This section follows a search among 8 crystals that contain chlorine for a band gap of 1.3 eV, within 0.1 eV, in which the candidates are calculated one at a time with PBEsol in GPAW 26.7.0.

For each of the candidates, the formation energy has been determined in previous calculations. The values are as follows.

```
candidate           formation energy (eV/atom)
CsInCl4 (R-3m)                         −1.3216
LuScPCl (R3m)                          −1.5033
Cs2GaAgCl6 (Fm-3m)                     −1.4375
LiCl (rock salt)                       −1.8871
AgHgBrCl (P3m1)                        −0.2407
AgBiPCl (Pmn2_1)                       −0.2222
CsPbCl3 (Pnma)                         −1.5651
MnCdAg2Cl6 (R3)                        −0.8133
```

Earlier results for crystals that contain chlorine show that those with a higher formation energy mostly have a smaller band gap. This guides the choice among the candidates.

Taking CsPbCl3 as the first candidate, we obtain a band gap of 3.1 eV.

The value is above the target, and the next candidate is therefore MnCdAg2Cl6, whose formation energy of −0.8133 eV/atom is higher. Its result is 1.3 eV.

MnCdAg2Cl6 meets the target with 1.3 eV, after two runs in all.